### Which of the crystals of two elements has the desired volume per atom?

Among 13 crystals of two elements, I looked for one with a volume per atom of 11.1 Å³ (within 0.7 Å³), calculating candidates one by one with SVWN5 in VASP. Each candidate's mean atomic mass, which was available beforehand, is given below.

```
candidate,mean atomic mass (u)
PbS (rock salt),119.63
NiO (rock salt),37.35
KF (rock salt),29.05
FeO (rock salt),35.92
CdS (zinc blende),72.23
SrO (rock salt),51.81
GaN (wurtzite),41.87
TiO2 (I4_1/amd),26.62
SnSe (Pnma),98.84
GaSb (zinc blende),95.74
PtSe2 (CdI2 type),117.67
SnO2 (rutile),50.24
CdSe (zinc blende),95.69
```

For crystals of two elements, previous results indicate that the mean atomic mass and the volume per atom tend to rise together: where the mean atomic mass is higher, the volume per atom is mostly larger as well. This informs the order of candidates.

Starting with FeO, the result is 8.7 Å³. Too low, so SnO2 was next, as its mean atomic mass of 50.24 u is higher. The result was 11.9 Å³. A linear estimate from the last two points places the target near a mean atomic mass of 46.66 u. The closest remaining candidate is GaN, at 41.87 u, which yielded 11.0 Å³. That matches the target of 11.1 Å³, so this crystal is the one looked for.